Which biaxial strain in the (0001) plane puts the minimum direct gap of WSeS (P3m1) where we want it

To find the biaxial strain in the (0001) plane that brings the minimum direct gap of WSeS (P3m1) to 1.24 eV (within 0.02 eV), I ran a series of PBE+D3(BJ) calculations with GPAW. The settings available are 0, +0.8, +1.6 and +2.4 %. No other values can be run.

The first run, at +0.8 %, gives 1.17 eV.

This falls short of the target. To find out which way to move, the next run is at 0 %, and it comes out at 1.28 eV. Between 0 % and +0.8 % the result passes through 1.24 eV, yet both land outside the tolerance. There is no setting in between to try. Of the two, 0 % comes closer, giving 1.28 eV. Interpolating linearly, the target would be reached at roughly +0.29 %.